# A search over crystals that contain titanium for a target density

Take 10 crystals that contain titanium. We look for a density of 6.18 g/cm³, with a tolerance of 0.20 g/cm³. We calculate one crystal after another with PBEsol in VASP. The mean atomic mass is available for all candidates. Here are the values:

| candidate | structure | mean atomic mass (u) |
|---|---|---|
| HfTiO | P2/m | 80.8 |
| TiMoSnC | Pmm2 | 68.6 |
| Ti4Al2CO | P-3m1 | 34.2 |
| Ti2Zn5Ir | I4/mmm | 76.9 |
| TiNb3Co8 | P3m1 | 66.5 |
| Ti2CuMo9 | C2/m | 85.2 |
| TiPdSi | Pnma | 60.8 |
| TiNb2CN2 | Amm2 | 45.6 |
| HfTi2MoO8 | Pmmm | 41.5 |
| Ti4Si3Ge | P2/m | 43.5 |

Earlier results for crystals that contain titanium show a trend. Those with a higher mean atomic mass mostly have a higher density. We use this to guide the choice. The first candidate is Ti4Al2CO. Its density comes out at 4.31 g/cm³. The value is below the target. Next comes a crystal with a higher mean atomic mass: TiNb2CN2, at 45.6 u. Its result is 7.20 g/cm³. Use the last two results for a linear estimate. It gives a mean atomic mass near 41.6 u. The best match left is HfTi2MoO8, at 41.5 u, which gives 6.20 g/cm³. This meets 6.18 g/cm³ within the tolerance. So the search has found its crystal.